The question here is which of 10 films with (010) faces has a minimum direct gap of 2.7 eV, within 0.1 eV. The minimum direct gap is calculated for one candidate at a time with PBE in VASP 6.6.1. The table below lists the mean nearest-neighbour distance of each candidate, as known from earlier calculations.

| candidate | crystal structure | film | mean nearest-neighbour distance (Å) |
|---|---|---|---|
| MgZnCd2Te4(010) | Cm | 11.5 Å | 2.7360 |
| Mg2CdO3(010) | Immm | 9.0 Å | 2.1588 |
| GeSnO4(010) | P2_12_12 | 10.2 Å | 1.8831 |
| NaLiCl2O8(010) | Amm2 | 6.8 Å | 1.5760 |
| Zn2CdSe3(010) | Imm2 | 18.7 Å | 2.4946 |
| Cd3HgSe2S2(010) | Cm | 8.6 Å | 2.5551 |
| GaIn3Sb4(010) | Cm | 11.5 Å | 2.7765 |
| K2TaAgS4(010) | Fddd | 16.9 Å | 2.5648 |
| AlGaIn2As4(010) | Cm | 6.3 Å | 2.5286 |
| TiO2(010) | Pbcn | 11.2 Å | 1.8537 |

The choice is guided by earlier results for films with (010) faces, where the minimum direct gap is mostly smaller when the mean nearest-neighbour distance is larger.

The first calculation, for GaIn3Sb4(010), yields 0.5 eV. With the last result too low, Mg2CdO3(010) is chosen next for its smaller mean nearest-neighbour distance of 2.1588 Å. Its calculation gives 1.7 eV. Drawing a straight line through the two most recent results places the target near a mean nearest-neighbour distance of 1.6440 Å. The nearest remaining crystal is NaLiCl2O8(010), at 1.5760 Å, which yields 5.4 eV. The linear estimate from the last two results is a mean nearest-neighbour distance of about 2.0013 Å. Among those left, GeSnO4(010) lies closest (1.8831 Å) and gives 1.4 eV. Following a straight line through the previous two results, the target should lie at a mean nearest-neighbour distance near 1.7833 Å. Of the crystals not yet calculated, TiO2(010) (1.8537 Å) is closest, giving 2.6 eV. With this value the crystal meets the requirement, and no further candidates need to be calculated.